On the choice of share of Te replaced by As for a specified density of states near the Fermi level in WMoTe4 (sheet)

For WMoTe4 (sheet), the share of Te replaced by As is sought at which the density of states near the Fermi level equals 0.302 states/eV per atom within a tolerance of 0.003 states/eV per atom. The calculations use PBEsol in GPAW. At settings other than 0, 4.17, 6.25 and 12.5 %, no runs could be done.

A first run is made at 12.5 %. It gives 0.350 states/eV per atom. The value from the first run is too high, and that run used the extreme setting. Accordingly, the search continues on the one remaining side with 4.17 %, which gives 0.296 states/eV per atom. The target lies between the results at 4.17 % and 12.5 %. The next run is therefore at 6.25 %, between the two, and gives 0.313 states/eV per atom. Of the two neighbouring settings 4.17 % and 6.25 %, whose results bracket the target of 0.302 states/eV per atom, neither lies within the tolerance. The best available value is 0.296 states/eV per atom, obtained at 4.17 %. A linear interpolation places the target at about 4.9 %.

All runs of this section are collected in the following table in chronological order.

| share replaced (%) | DOS within 0.4 eV of the Fermi level (states/eV per atom) |
|---|---|
| 12.5 | 0.350 |
| 4.17 | 0.296 |
| 6.25 | 0.313 |